We want to find the biaxial strain in the (0001) plane at which Al3InN4 (P3m1) has a volume per atom of 11.806 Å³, give or take 0.030 Å³. To get there, we run PBEsol in VASP 6.6.1. Keep in mind that the choices are -2, -1, 0, +1 and +2 %. We can't do a run at any other setting.

We start at 0 % and get 11.647 Å³. We know that stretching a crystal usually gives it more volume. With the current value too low, the sensible next step is +1 %, and that gives 11.810 Å³. That's within the tolerance of the target, so we can stop here. To hit 11.806 Å³ exactly, interpolation between the runs suggests about +0.98 %.